# A crystal with a target formation energy among crystals that contain sodium

To find which of 11 crystals that contain sodium comes within 0.100 eV/atom of a formation energy of -1.175 eV/atom, I ran PBE in VASP for one candidate at a time. The volume per atom for each candidate, from earlier calculations:

<table>
<tr><th>candidate</th><th>structure</th><th>volume per atom (Å³)</th></tr>
<tr><td>Na5In3O4</td><td>I4/mmm</td><td>17.71</td></tr>
<tr><td>NaCuF2</td><td>P4/mmm</td><td>12.40</td></tr>
<tr><td>K2NaNb3S9</td><td>P3m1</td><td>23.95</td></tr>
<tr><td>Cs4Na3LiSi2O8</td><td>P1</td><td>18.25</td></tr>
<tr><td>Na2MnZnP2</td><td>P-4m2</td><td>18.68</td></tr>
<tr><td>Na2MnO3</td><td>C2/m</td><td>10.70</td></tr>
<tr><td>Na2LiAlF6</td><td>Fm-3m</td><td>11.13</td></tr>
<tr><td>K6Na3MnSb4</td><td>P6_3/mmc</td><td>34.64</td></tr>
<tr><td>KNaNbSbO6</td><td>F-43m</td><td>12.72</td></tr>
<tr><td>Na3CuCl4</td><td>P-43m</td><td>27.28</td></tr>
<tr><td>NaLiTi4O8</td><td>F-43m</td><td>11.32</td></tr>
</table>

Among crystals that contain sodium, a larger volume per atom has mostly gone with a higher formation energy in earlier results. That guided the choice here. First candidate: KNaNbSbO6, giving -2.044 eV/atom. Too low. I moved to a larger volume per atom with Na2MnZnP2 (18.68 Å³), which gives -0.435 eV/atom. A linear estimate through the last two results puts the volume per atom at about 15.94 Å³. The nearest remaining crystal, Na5In3O4 at 17.71 Å³, gives -0.918 eV/atom. After three runs, I have stopped the search with nothing found. The results and the search rule put the volume per atom of the wanted crystal between 12.72 Å³ and 17.71 Å³, with -1.175 eV/atom as the aim, but no candidate left untried lies in that interval. The closest was Na5In3O4, with -0.918 eV/atom.